# Screening of films with (110) faces that contain selenium for a target electron affinity

Among 15 films with (110) faces that contain selenium, a crystal with an electron affinity of 4.229 eV within 0.100 eV is sought. The electron affinity is calculated for one candidate at a time, with HSE06@PBE in GPAW. The calculations were performed on structures relaxed in advance with PBE. The band gap of each candidate is known from earlier calculations and is listed below.

```
candidate      crystal structure                     film  band gap (eV)
NaAgSe(110)                    –  10 Å, Ag at the surface           1.34
BaSe(110)              rock salt                   18.9 Å           2.47
SiSe2(110)                 I-42d                    8.5 Å           2.81
ZnBeSe2(110)               I-42d                    7.8 Å           3.59
Pb3SeS2(110)              I4/mmm                    6.1 Å           1.94
Si4SeO7(110)                   –  12 Å, Se at the surface           3.83
CaSeO3(110)                 Pnma                    5.2 Å           6.01
Cd2TeSe(110)                   –   9 Å, Te at the surface           1.86
SnSe2(110)                 I-42d                    8.9 Å           2.17
Cd3TeSe2(110)                  –  13 Å, Te at the surface           1.54
ZnSe2(110)                  Pa-3                    9.0 Å           1.72
GaAgSe2(110)               I-42d                    8.6 Å           2.22
Si5Se2S8(110)                  –  10 Å, Se at the surface           3.14
NaLiSe(110)                    –  10 Å, Li at the surface           3.12
MgSe(110)              rock salt                    9.7 Å           1.65
```

The choice is guided by earlier results for films with (110) faces that contain selenium, in which a larger band gap mostly came with a smaller electron affinity.

A value of 4.627 eV is calculated for the first candidate, SnSe2(110).

As the last value lies above the target, SiSe2(110), with a larger band gap of 2.81 eV, follows. It yields 4.022 eV.

A straight-line estimate through the last two results gives a band gap of about 2.59 eV. The nearest remaining candidate, BaSe(110) at 2.47 eV, yields 2.026 eV.

For BaSe(110), the result departs from the target, against the expected tendency. This shows that more than the band gap is involved. The search proceeds. As the last value lies below the target, GaAgSe2(110), with a smaller band gap of 2.22 eV, follows. It yields 4.179 eV.

This is the crystal that was looked for. The search is concluded after four runs.